This section asks which pressure gives TiAl3 (I4/mmm) a volume per atom of 14.733 Å³, within 0.060 Å³, and answers it with PBE calculations in CP2K. Calculations can be done at 0, 3, 6 and 9 GPa and at no other setting.

Starting at 0 GPa, the result is 15.896 Å³. It is known that pressure lowers the volume per atom. With the current value too high, the search continues at 3 GPa, which yields 15.469 Å³. A straight line through the last two runs reaches the target at about 8.2 GPa. The nearest setting available is 9 GPa, which gives 14.759 Å³. This is within the tolerance, and the search ends.